Suppose we need a net spin moment per atom of 0.161 μB, within 0.010 μB, and have 8 crystals that contain titanium to choose from. Using r2SCAN+rVV10 in VASP 6.6.1, we calculate the net spin moment per atom of one candidate after another.

We start from the mean nearest-neighbour distance values of the candidates, which come from earlier calculations:

```
candidate	mean nearest-neighbour distance (Å)
TiCo2Ge (Heusler)	2.509
TiCu (CsCl type)	2.648
TiTaO4 (R-3m)	2.072
TiV2S6 (P-31m)	2.372
Ti5TaC4 (P3m1)	2.108
TiCl3 (R-3)	2.412
TiCu7 (Fm-3m)	2.579
TiCo (CsCl type)	2.582
```

For crystals that contain titanium, earlier results suggest that the net spin moment per atom is mostly larger when the mean nearest-neighbour distance is larger. We let this guide the search. Candidate one is TiCo2Ge, and its net spin moment per atom is 0.500 μB. Since the value is too high, the next candidate has a smaller mean nearest-neighbour distance: TiTaO4 with 2.072 Å, giving 0.167 μB. So this is the crystal we wanted, found after two runs.